# Selection from crystals that contain manganese on the basis of longitudinal speed of sound

A crystal with a longitudinal speed of sound of 4.57 km/s, within 0.20 km/s, was searched for among 12 crystals that contain manganese. To this end, the longitudinal speed of sound was computed with SevenNet 0.13.0, using SevenNet-l3i5, for one candidate at a time. The following table lists the candidates together with their mean nearest-neighbour distance, taken from earlier calculations.

| candidate | structure | mean nearest-neighbour distance (Å) |
|---|---|---|
| Mn3Fe3Ge2 | R-3m | 2.4657 |
| MnFeCoPt | Pmmm | 2.5970 |
| Mn2FeSn | Ama2 | 2.5029 |
| MnFe2Ni5Pt4 | Pmmm | 2.5836 |
| Ba2MnHgO4 | P4/mmm | 2.2766 |
| MnPtGe | P6_3/mmc | 2.6077 |
| MnPt3 | Cu3Au type | 2.7818 |
| MnCo3 | P4/mmm | 2.4109 |
| La2MnSiO6 | P-1 | 1.9761 |
| Ca2TiMnO6 | Fm-3m | 2.0620 |
| Mg4MnS5 | P3m1 | 2.4459 |
| MnCoCu3Pd3 | P-4m2 | 2.6341 |

Earlier results for crystals that contain manganese show that those with a larger mean nearest-neighbour distance mostly have a lower longitudinal speed of sound. This trend was used to guide the choice of candidates. Initially, Mn2FeSn was calculated, and its longitudinal speed of sound was found to be 4.96 km/s. As the value was too high, MnFe2Ni5Pt4 was taken next because of its larger mean nearest-neighbour distance of 2.5836 Å. A value of 4.74 km/s was obtained. Since this result lies within the tolerance, the search was concluded with this crystal.